The question is at which biaxial strain in the (0001) plane the volume per atom of AlGaIn2O6 (P-6m2) reaches 10.97 Å³, within 0.01 Å³. I answer it with PBEsol calculations in VASP. The set of settings I can compute is fixed to -2.25, -1.5, -0.75 and 0 %, and no other setting can be checked.

I start at 0 %. The result is 11.26 Å³. The result so far is too high. Since stretching a crystal usually gives it more volume, I move to -1.5 %, which gives 11.07 Å³. I estimate the target at about -2.29 % with a straight line through the previous two runs. Running at -2.25 %, the nearest setting, I obtain 10.97 Å³. With this the target is met, and I close the search after three runs.